The aim is a minimum direct gap of 4.54 eV for MgCl2 (rutile), within 0.01 eV. The biaxial strain in the (001) plane required is searched for with PBE in VASP. Calculations are available for -2, -1, 0, +1 and +2 % only.

The search is started at 0 %, which gives 4.50 eV. As the result is too low and its dependence on the setting is not yet known, −2 % is tried as a second point. It yields 4.58 eV. The target is estimated at about −1.0 % by a straight line through the last two points. A run at −1 %, the nearest available setting, gives 4.54 eV. This is within the tolerance, and the search is ended.